**Target in-plane stress of Nb3WO8 (P2/m): determination of the biaxial strain in the (001) plane**

The biaxial strain in the (001) plane is sought at which Nb3WO8 (P2/m) has an in-plane stress of -6.2 GPa within 0.6 GPa. Each run is an r2SCAN calculation in VASP 6.6.1. Runs can be performed at -2, -1, +1 and +2 % and at no other setting.

First run: +2 %, with 5.6 GPa. The current value is too high. It is known that more stretching needs more tensile stress, so the search moves to -1 % and obtains -3.0 GPa. By a straight line through the last two results, the target lies at about -2.1 %. Run at the nearest setting, -2 %: -6.1 GPa. The result is within the tolerance, so the search stops here, after three runs.